## Matching a wanted mean nearest-neighbour distance within a set of crystals of space group Pm

Among 16 crystals of space group Pm, we look for one with a mean nearest-neighbour distance of 2.411 Å, to within 0.040 Å. Calculations use PBE in VASP, one candidate per run. The table below gives the known mean atomic mass of every candidate.

| candidate | mean atomic mass (u) |
|---|---|
| NiPdPt2Si4 | 83.45 |
| MgCdCo2O4 | 39.82 |
| Ge2TeSe | 87.96 |
| Ti3PdSi2Ge2 | 56.43 |
| NiPt2RuSi4 | 82.78 |
| ZrHfNb2O8 | 48.63 |
| MgZnCdHgSe4 | 89.82 |
| ZrHfNiP | 89.85 |
| V3Co4NiSi4 | 46.63 |
| HfSi2N4 | 41.53 |
| ZrSi4Sn3S2O14 | 35.33 |
| Sc6AlInN8 | 32.72 |
| La2Y2N3F3 | 55.46 |
| InFeH2O4 | 29.58 |
| Ni7IrSi6Ge2 | 57.30 |
| CsRbP2H4O8 | 25.77 |

Earlier results for crystals of space group Pm show that those with a higher mean atomic mass mostly have a larger mean nearest-neighbour distance. We use this to guide the choice.

The calculation for Sc6AlInN8, our first candidate, gives a mean nearest-neighbour distance of 2.215 Å. Because the result is too low, HfSi2N4 is calculated next. Its mean atomic mass of 41.53 u is higher, and it yields 1.797 Å. The rule of thumb fails for HfSi2N4, whose result moved away from the target. The mean atomic mass alone does not settle it, so we keep going. Because the result is too low, NiPt2RuSi4 is calculated next. Its mean atomic mass of 82.78 u is higher, and it yields 2.400 Å. The result is close enough to 2.411 Å, so we have found the crystal we were after.